The aim is to find, among 16 crystals of four elements, a crystal whose minimum direct gap is 3.9 eV to within 0.1 eV. Candidates were calculated one after another using PBE+D3(BJ) in Quantum ESPRESSO 7.5. The crystal structures used here had previously been relaxed with PBEsol.

Each candidate is listed below together with its known mean atomic mass.

<table>
<tr><th>candidate</th><th>structure</th><th>mean atomic mass (u)</th></tr>
<tr><td>Mg2HgSeS2</td><td>P3m1</td><td>65</td></tr>
<tr><td>AlGaIn2O6</td><td>R3</td><td>42</td></tr>
<tr><td>Ba2Na2H3F3</td><td>P-4m2</td><td>38</td></tr>
<tr><td>AlGaIn2O6</td><td>Cm</td><td>42</td></tr>
<tr><td>SiGeSn2O8</td><td>I-4</td><td>39</td></tr>
<tr><td>NaTlH2O2</td><td>Pm</td><td>44</td></tr>
<tr><td>Al2GaSbP2</td><td>Imm2</td><td>51</td></tr>
<tr><td>Sr6SbPN2</td><td>P4/mmm</td><td>71</td></tr>
<tr><td>Ba6SiSnO10</td><td>I-42m</td><td>63</td></tr>
<tr><td>Mg2Zn2OF6</td><td>Pmmn</td><td>28</td></tr>
<tr><td>Zn2Cd4Se3S3</td><td>P3m1</td><td>76</td></tr>
<tr><td>Ca6SbPN2</td><td>P4/mmm</td><td>42</td></tr>
<tr><td>Li4SiGeO6</td><td>Cm</td><td>19</td></tr>
<tr><td>AlGaSbAs</td><td>R3m</td><td>73</td></tr>
<tr><td>MgZnCdO3</td><td>P3m1</td><td>42</td></tr>
<tr><td>MgCd3Se2S2</td><td>P3m1</td><td>73</td></tr>
</table>

In earlier results for crystals of four elements, crystals with a higher mean atomic mass have mostly shown a smaller minimum direct gap. This observation is used to choose among the candidates.

1. The search begins with Al2GaSbP2, which gives 0.8 eV.
2. The value lies below the target. Li4SiGeO6, whose mean atomic mass is lower at 19 u, is therefore calculated next and gives 4.6 eV.
3. The last two results define a straight line. It reaches the target at a mean atomic mass of about 25 u. Among those left, Mg2Zn2OF6 is closest, at 28 u, and gives 3.9 eV.

Since the value is within the tolerance, this crystal is identified as the one sought, and no further candidates need to be examined.